### Determination of the pressure yielding a specified product of resistivity and mean free path for Tl (hcp)

For Tl (hcp), the pressure that brings the product of resistivity and mean free path to 9.993 ×10⁻¹⁶ Ω m² within 0.080 ×10⁻¹⁶ Ω m² was sought through calculations with LDA in SIESTA. The crystal structures had previously been relaxed with PBE. No settings other than 0, 1.5, 3 and 4.5 GPa can be used in the calculations.

A first run was made at 0 GPa and gave 11.726 ×10⁻¹⁶ Ω m². With the first run placed at the end of the range and its value found to be too high, the settings on one side were excluded. The calculation at 1.5 GPa followed and gave 11.125 ×10⁻¹⁶ Ω m². A straight line through the last two runs reaches the target at about 4.3 GPa. The nearest available setting, 4.5 GPa, gave 10.037 ×10⁻¹⁶ Ω m². This result is within the tolerance, so the search was concluded.